The task is to identify which of 13 crystals of space group P-43m has a volume per atom within 0.80 Å³ of 18.69 Å³, calculating the volume per atom with SevenNet-l3i5 in SevenNet 0.13.0 for one candidate at a time. The mean atomic mass of each candidate is already known and listed below.

| candidate | mean atomic mass (u) |
|---|---|
| GaIn3Sb4 | 113 |
| ZnCd3S4 | 66 |
| Ga4SbAs3 | 78 |
| Al3GaP4 | 34 |
| Si3C5 | 18 |
| Zr3SiC4 | 44 |
| Cu4SeO | 58 |
| Na3TaS4 | 47 |
| GaIn3P4 | 67 |
| Ga4As3P | 67 |
| In4P3N | 71 |
| Ga4P3N | 48 |
| Al4As3N | 43 |

Within crystals of space group P-43m, earlier results link a higher mean atomic mass to a larger volume per atom in most cases. Candidates are chosen with this in mind.

The search begins with GaIn3P4, which gives 24.95 Å³.

Since the value is above the target, the next candidate has a lower mean atomic mass: Ga4P3N at 48 u, giving 18.14 Å³.

The search therefore ends: this is the crystal sought.